Search for the biaxial strain in the (100) plane that brings the volume per atom of Pt4Si3Ge (Pm) to 15.378 Å³, within 0.040 Å³, using r2SCAN calculations in VASP 6.6.1. Possible settings for the runs: -3.6, -2.4, -1.2 and 0 % only.

First run at 0 %: 15.442 Å³. The result is too high, and stretching a crystal usually gives it more volume. Moved to -2.4 % accordingly, which gives 15.113 Å³. The target lies between the results at -2.4 % and 0 %, so next run at -1.2 %, between the two: 15.259 Å³. Between -1.2 % and 0 % there is no further setting, and the target of 15.378 Å³ sits between them. Neither result is within tolerance. Nearest: 0 %, giving 15.442 Å³. Interpolating linearly gives about -0.4 %.

Each of the runs above appears in the following table, in chronological order.

| strain (%) | volume per atom (Å³) |
|---|---|
| 0 | 15.442 |
| -2.4 | 15.113 |
| -1.2 | 15.259 |